The question here is which pressure brings the band gap of CaC2 (I4/mmm) to 2.35 eV, within 0.03 eV. We answer it with G0W0@PBE calculations in VASP. Before these calculations, the structures had been relaxed with PBEsol. Results can be obtained for 0, 2, 4, 6 and 8 GPa and nothing in between.

The search opens at 0 GPa, with a result of 2.99 eV. The opening run sat at one end of the range of settings, and its value was too high. With only one direction left to explore, we move to 4 GPa, which produces 2.65 eV. A straight line through the last two runs reaches the target at about 7.5 GPa. The nearest available setting is 8 GPa, which gives 2.35 eV. This meets the target of 2.35 eV within the tolerance, so no further runs are needed. In all, the search took three runs.